Strain along [100] under uniaxial stress as a means of fixing the uniaxial stress of TaFeO4 (I-4m2)

This experiment determines, with PET-OMat-S in UPET, the strain along [100] under uniaxial stress at which TaFeO4 (I-4m2) has a uniaxial stress within 0.4 GPa of 2.0 GPa. The protocol allows calculations at -1.6, -0.8, +0.8 and +1.6 % and at no intermediate or further settings.

The first run is made at +1.6 % and gives 4.0 GPa.

At this stage the result is too high, and more stretching needs more tensile stress. Setting +0.8 % is therefore run next. It gives 1.9 GPa. The value is within the tolerance, which ends the search after two runs.